We search for the biaxial strain in the (111) plane that brings the volume per atom of GaCo (CsCl type) to 12.22 Å³ within 0.02 Å³, using PET-OMat-S in UPET. The available runs cover -1.5, -0.75, 0, +0.75 and +1.5 % and no settings in between.

The first run, at +0.75 %, gives 12.10 Å³. The current result is too low, and stretching a crystal usually gives it more volume. The search therefore tries +1.5 % next and obtains 12.23 Å³. That result meets the tolerance, and the search ends after two runs. An interpolation between runs puts the exact value of 12.22 Å³ near +1.442 %.